The task here is to pick out, from 10 films with (11-20) faces, one with an electron affinity of 2.269 eV to within 0.090 eV. The electron affinity is calculated one crystal after another, using PBE in VASP 6.6.1. The crystal structures were relaxed with PBEsol beforehand. Here is the band gap for each candidate, taken from earlier calculations.

| candidate | crystal structure | film | band gap (eV) |
|---|---|---|---|
| HgSe(11-20) | wurtzite | 8.7 Å | 0.77 |
| NaBiS2(11-20) | R-3m | 4.0 Å | 2.33 |
| Al2Ga3P4N(11-20) | R3m | 7.5 Å | 1.52 |
| Al2Ga2InSb5(11-20) | R3m | 4.4 Å | 1.18 |
| Cd2TeSe(11-20) | R3m | 11.1 Å | 1.23 |
| InN(11-20) | wurtzite | 7.1 Å | 0.54 |
| Mg2Zn2CdS5(11-20) | R3m | 5.9 Å | 2.61 |
| NiPtTe2(11-20) | R3m | 3.9 Å | 0.22 |
| Ge3Sn(11-20) | R3m | 4.2 Å, H-capped | 1.64 |
| La2ScAlO6(11-20) | R-3 | 8.3 Å | 3.63 |

The choice leans on earlier results for films with (11-20) faces, where a larger band gap has mostly meant a smaller electron affinity.

Starting with InN(11-20), the calculated electron affinity is 4.777 eV. Too high. Going to a larger band gap, I picked La2ScAlO6(11-20) (3.63 eV), which gives 2.220 eV. So this crystal is the one, and no further candidates need checking.